I want to find, among 8 crystals that contain carbon, one with a minimum direct gap of 3.7 eV, within 0.1 eV. I compute the candidates one after another with LDA in SIESTA.

Known values of the volume per atom, from earlier calculations, for each candidate:

```
candidate         volume per atom (Å³)
HfSiC2 (R3m)                    12.724
MgCN2 (P6_3/mmc)                10.577
ZrPbCO (P3m1)                   18.368
TiSiC2 (R3m)                    11.457
BaGeCO (P3m1)                   17.200
GeSiC2 (P3m1)                   11.016
CdCN2 (R-3m)                    12.672
Si3CO8 (C2/m)                    7.397
```

Among crystals that contain carbon, a larger volume per atom has mostly gone with a smaller minimum direct gap in earlier results. I let this guide my choice. The first candidate is GeSiC2, which gives 3.1 eV. The value is below the target. I move to MgCN2, whose volume per atom is smaller (10.577 Å³), and obtain 3.7 eV. With this crystal the target is met, and I end the search after two runs.